# Biaxial strain in the (010) plane as a control on the band gap of TaNbAl2O8 (Cm)

At which biaxial strain in the (010) plane does the band gap of TaNbAl2O8 (Cm) reach 3.681 eV, within 0.005 eV? I answer this question with calculations using PBE in VASP 6.6.1. The available data are limited to the settings -2.4, -1.2, 0, +1.2 and +2.4 %.

I started the search at 0 %, where the value comes out as 3.714 eV. The result exceeds the target. To learn which way to proceed, I ran a second calculation at +1.2 %, with the result 3.739 eV. The straight line through the previous two results meets the target near -1.6 %. I chose -1.2 % as the closest setting and obtained 3.695 eV. Drawing a straight line through the two most recent points, I expect the target at about -2.0 %. The nearest setting I can use is -2.4 %, giving 3.679 eV. This meets the target of 3.681 eV within the tolerance, which concludes the search.